Exercise: find the biaxial strain in the (001) plane for which the volume per atom of FeNiO2 (C2/m) equals 9.78 Å³ to within 0.02 Å³. We use PBE, as implemented in VASP 6.6.1. Only the settings -1.5, 0, +1.5 and +3 % are available for the calculations.

The first run is at 0 %. It gives 9.57 Å³.

The value so far is too low. We know that stretching a crystal usually gives it more volume. This tells us which side to search. The next setting is +1.5 %, and it gives 9.67 Å³.

From the last two points, a straight line predicts the target at roughly +3.1 %. We choose +3 %, which is closest. The result is 9.77 Å³.

The result agrees with the target 9.78 Å³ within the tolerance. We stop after three runs.